The question is which of these 8 crystals that contain germanium has a minimum direct gap of 0.46 eV, within 0.09 eV. The minimum direct gap is calculated with vdW-DF in SIESTA, one candidate at a time. The crystal structures were relaxed with rev-vdW-DF2 beforehand, and these calculations use those geometries. Here is the mean atomic mass for all candidates, which was known beforehand.

```
candidate          mean atomic mass (u)
Sc2Ge2Te5 (P-3m1)                    97
GeSn3O4 (Cm)                         62
Ge2SeS (Pmc2_1)                      64
Zn3GeO4 (R3m)                        42
Ge3SnTe4 (Pm)                       106
Mg3GeO4 (Cm)                         26
GeF2 (Pnma)                          37
GeBiSbTe4 (R3m)                     131
```

Earlier results for crystals that contain germanium show that those with a higher mean atomic mass mostly have a smaller minimum direct gap. That guides the choice of the next candidate.

1. The search begins with GeBiSbTe4, which gives 0.29 eV.
2. Too low. The next candidate is Sc2Ge2Te5, whose mean atomic mass is lower at 97 u, and it gives 0.74 eV.
3. Drawing a straight line through the last two results gives a mean atomic mass of roughly 118 u. The closest remaining match is Ge3SnTe4 at 106 u, with a result of 0.47 eV.

With this result inside the tolerance, the search is complete after three runs.